Candidates from 8 crystals that contain copper are calculated one by one with PBEsol in VASP 6.6.1 until one has a Fermi velocity of 2.80 ×10⁵ m/s within 0.20 ×10⁵ m/s.

Previously calculated volumes per atom of the candidates are given in the table below.

```
candidate  structure  volume per atom (Å³)
Al2CuAg       P4/mmm                14.694
Cu2SeS           R3m                18.227
NbAlCoCu        P4mm                13.021
Al2CuRh      Heusler                13.112
VNiCu           Imm2                11.373
CoCuPt          P3m1                12.592
Co3Cu         P4/mmm                10.619
Cu3Pt           R-3m                12.549
```

Earlier results for crystals that contain copper show that those with a larger volume per atom mostly have a higher Fermi velocity, which guides the choice.

1. The search begins with Al2CuAg, with a Fermi velocity of 8.87 ×10⁵ m/s.
2. Too high. The next candidate has a smaller volume per atom: Co3Cu, at 10.619 Å³, gives 2.83 ×10⁵ m/s.

This result is within tolerance of the target, so this is the crystal sought.